At which biaxial strain in the (001) plane does the band gap of CdTe (zinc blende) reach 1.780 eV, to within 0.010 eV? Calculations with B3LYP in PySCF 2.15.1 answer this. The structures had been relaxed beforehand with PBEsol. No setting other than 0, +1, +2 and +3 % can be run.

Starting at +3 %, the value comes out at 1.623 eV. +1 % comes next and gives 1.778 eV. The opening run, made at the end of the range, came out too low, which left only one direction to search. That meets the target of 1.780 eV within the tolerance, so no further runs are needed.